Among 11 crystals of space group P4/mmm, a crystal with a maximum zone-centre phonon frequency without LO shift of 204.7 cm⁻¹ within 9.0 cm⁻¹ is sought. The candidates are calculated one after another with r2SCAN in GPAW.

The following table lists the candidates together with their volume per atom, taken from earlier calculations.

| candidate | volume per atom (Å³) |
|---|---|
| NiMo | 12.9 |
| Ge4Se3S | 21.4 |
| Al2RhIr | 13.4 |
| HfTaC2 | 11.8 |
| TiGa | 15.5 |
| NbAlRu2 | 14.6 |
| TiIn | 18.9 |
| AlCuPt2 | 13.9 |
| TiAl6W | 15.2 |
| CuAgPt2 | 15.0 |
| TiAl | 16.1 |

The choice of candidates was guided by earlier results for crystals of space group P4/mmm, according to which those with a larger volume per atom mostly show a lower maximum zone-centre phonon frequency without LO shift.

The first candidate is TiAl6W, for which a maximum zone-centre phonon frequency without LO shift of 382.8 cm⁻¹ is obtained.

The result lies above the target. Accordingly, TiIn, whose volume per atom of 18.9 Å³ is larger, is calculated next and gives 238.7 cm⁻¹.

The value is too high, and Ge4Se3S, having a larger volume per atom of 21.4 Å³, is therefore examined. It gives 196.3 cm⁻¹.

This crystal is therefore the one that was sought, and the search was concluded after three runs.